### Screening crystals of two elements for a target Young's modulus

Using PBEsol in VASP, I went through 12 crystals of two elements one at a time to find one with a Young's modulus of 127.69 GPa, allowing 10.00 GPa. Values of volume per atom for all candidates were available from earlier calculations, as follows:

```json
[
  {"candidate": "PtMo", "structure": "Pmma", "volume per atom (Å³)": 14.87},
  {"candidate": "CrMo", "structure": "CsCl type", "volume per atom (Å³)": 13.29},
  {"candidate": "Sr2Hg", "structure": "I4/mmm", "volume per atom (Å³)": 37.00},
  {"candidate": "LaCu5", "structure": "P6/mmm", "volume per atom (Å³)": 15.19},
  {"candidate": "CsF", "structure": "zinc blende", "volume per atom (Å³)": 34.43},
  {"candidate": "Be5Au", "structure": "F-43m", "volume per atom (Å³)": 9.34},
  {"candidate": "NiPd3", "structure": "Cu3Au type", "volume per atom (Å³)": 13.62},
  {"candidate": "Au2O", "structure": "Pn-3m", "volume per atom (Å³)": 17.16},
  {"candidate": "LiBr", "structure": "NiAs type", "volume per atom (Å³)": 19.74},
  {"candidate": "CaNi2", "structure": "cubic Laves", "volume per atom (Å³)": 14.73},
  {"candidate": "CsH", "structure": "CsCl type", "volume per atom (Å³)": 25.96},
  {"candidate": "HfS2", "structure": "Pca2_1", "volume per atom (Å³)": 19.04}
]
```

Earlier results for crystals of two elements showed that those with a larger volume per atom mostly had a lower Young's modulus, so I used that to guide the choice. I started with Sr2Hg, which gave 35.32 GPa. That was too low, so I took a crystal with a smaller volume per atom next: CsF, with a volume per atom of 34.43 Å³. It gave 6.29 GPa. The step to CsF led away from the target, against expectation, so the volume per atom did not tell the whole story. The search continued. Since the value was too low, I went for CsH, with a smaller volume per atom of 25.96 Å³. It came out at 27.66 GPa. The result was below the target, so the next candidate needed a smaller volume per atom. I chose LiBr (19.74 Å³), which gave 43.71 GPa. Too low, so I moved to a smaller volume per atom and tried CaNi2, whose volume per atom is 14.73 Å³. The result was 123.21 GPa. That matched the target of 127.69 GPa within the tolerance, which made this crystal the answer.